Tuning the transverse strain of ZnCdSi2O6 (R3) through the strain along [1-100] under uniaxial stress

To find the strain along [1-100] under uniaxial stress that gives ZnCdSi2O6 (R3) a transverse strain of 0.97 % (within 0.09 %), I ran UPET with PET-OMAD-S at several settings. Keep in mind that the settings are limited to -3, -1.5, +1.5 and +3 %.

At -1.5 %, the result was 0.48 %. The value so far is too low. We know that a crystal that is stretched in one direction usually shrinks across it. So I tried -3 % next. It gives 0.98 %. This lies within the tolerance of the target. The search took two runs. Between the runs, an interpolation puts exactly 0.97 % near -2.97 %.